**The biaxial strain in the (001) plane that gives Ti3NiSi4 (Pmc2_1) a chosen strain normal to the plane**

The task is to find a biaxial strain in the (001) plane for Ti3NiSi4 (Pmc2_1). At that biaxial strain in the (001) plane, the strain normal to the plane should be 0.54 %, within 0.10 %. Calculations with PET-MAD-S 1.6 in UPET answer this. The settings at which a calculation may be performed are restricted to -1, -0.5, +0.5 and +1 %.

The search begins at -1 %. There the value is 1.07 %. So far the result was too high. It is known that a crystal that is stretched in a plane usually gets thinner across it. That pointed to -0.5 % as the next setting. The run gave 0.53 %. This is within the tolerance. The search ends here.